Finding the pressure at which P3N5 (Imm2) reaches a target minimum direct gap

Calculations with HSE06@PBE in GPAW are used to find the pressure at which the minimum direct gap of P3N5 (Imm2) equals 4.79 eV to within 0.01 eV. Prior to the calculations reported here, each structure was relaxed with PBEsol. Only the settings 0, 2, 4 and 6 GPa were available for the runs.

First, 4 GPa is tried, giving 4.70 eV.

The value is too low. Which way to move is not yet known from one run, so 0 GPa is tried next and gives 4.79 eV. The tolerance is satisfied at this point, which concludes the search.